# What biaxial strain in the (111) plane gives SrS (rock salt) the band gap we want?

The aim is to find the biaxial strain in the (111) plane that gives SrS (rock salt) a band gap of 3.40 eV, within 0.01 eV. This is worked out with a series of calculations using HSE06@PBE in GPAW. The structures themselves were not relaxed in these calculations. That step had been done earlier with PBEsol. Only 0, +1.5, +3 and +4.5 % are available as settings for the runs.

A first calculation at 0 % yields 3.48 eV. The opening run sat at one end of the range of settings, and its value was too high. With only one direction left to explore, we move to +1.5 %, which produces 3.44 eV. On a straight line through the last two points, the target sits at about +3.0 %. The closest setting available is +3 %, with a result of 3.40 eV. This meets the target of 3.40 eV within the tolerance, so no further runs are needed. In all, the search took three runs.